Which of 10 sheets that contain bromine has a band gap of 2.995 eV, within 0.100 eV? To find out, the band gap is calculated with PBEsol in VASP 6.6.1 for one candidate at a time.

The table that follows lists the mean nearest-neighbour distance of each candidate, taken from earlier calculations.

```
candidate	mean nearest-neighbour distance (Å)
BiBr3	2.867
ZnGeBr6	2.504
In2PBr	2.648
Ta3BrCl7	2.469
Mg2GeBr6	2.682
Mg2BrCl3	2.476
TaAsBr	2.594
Ga2PBr	2.441
La2C2IBr	2.313
Al2PBr	2.466
```

Earlier results for sheets that contain bromine show that those with a larger mean nearest-neighbour distance mostly have a larger band gap. This trend guides the choice of candidates. Calculated first, In2PBr has a band gap of 0.177 eV. Below the target as it is, this result calls for a crystal with a larger mean nearest-neighbour distance. The choice falls on BiBr3, with 2.867 Å, which gives 2.977 eV. That matches the target of 2.995 eV within the tolerance, so this is the crystal that was looked for.